The task is to find which of 9 crystals of space group P3m1 has a band gap of 0.864 eV, within 0.030 eV. The band gap is calculated for one candidate at a time, with PBEsol+D3 in SIESTA 5.4.2. The crystal structures had been relaxed with r2SCAN before these calculations.

The following table gives the mean atomic mass of each candidate, known beforehand.

```json
[
  {"candidate": "ZnS", "mean atomic mass (u)": 48.7},
  {"candidate": "Ga5InP6", "mean atomic mass (u)": 54.1},
  {"candidate": "Cd8TeSe4S3", "mean atomic mass (u)": 89.9},
  {"candidate": "Ga5InN6", "mean atomic mass (u)": 45.6},
  {"candidate": "GaAlAs2", "mean atomic mass (u)": 61.6},
  {"candidate": "Cd2TeSe", "mean atomic mass (u)": 107.8},
  {"candidate": "GaIn2P3", "mean atomic mass (u)": 65.4},
  {"candidate": "Cd2SeS", "mean atomic mass (u)": 84.0},
  {"candidate": "GaIn2N3", "mean atomic mass (u)": 56.9}
]
```

The choice of candidates is guided by earlier results. For crystals of space group P3m1, those with a higher mean atomic mass mostly have a smaller band gap.

Candidate 1 is GaIn2P3, with a band gap of 0.619 eV. This is below the target. The next crystal is GaIn2N3, whose mean atomic mass of 56.9 u is lower. It gives 0.000 eV. Contrary to the rule of thumb, GaIn2N3 moved the result away from the target. Other factors besides the mean atomic mass play a part. The search goes on from here. Since the value lies below the target, I choose a crystal with a lower mean atomic mass. This is Ga5InN6 (45.6 u), which gives 0.872 eV. The result matches the target of 0.864 eV within the tolerance. The search ends with this crystal.